At which biaxial strain in the (001) plane does the minimum direct gap of Si3GeO8 (Cmmm) reach 3.97 eV, within 0.01 eV? We answer this with calculations using PBEsol in VASP. Only a fixed set of settings is available. These are -0.8, 0, +0.8 and +1.6 %.

The first run is at 0 %. It gives 3.87 eV. We are below the target. With one run, the trend is unknown. The next run is at −0.8 % and gives 3.97 eV. This value is close enough to the target. No further runs are needed.